GeSnO4 (Cmmm): determination of the pressure required for a specified density

At what pressure does GeSnO4 (Cmmm) have a density of 6.575 g/cm³, within 0.010 g/cm³? This is determined by calculation, using SevenNet-l3i5 in SevenNet. The settings that can be calculated are 0, 2.5, 5 and 7.5 GPa. Values in between cannot be run.

Starting at 2.5 GPa, the value obtained is 6.418 g/cm³.

With the current result too low, the search moves to 7.5 GPa, because pressure raises the density. The new value is 6.570 g/cm³. This is within tolerance of the target, so the search ends after two runs.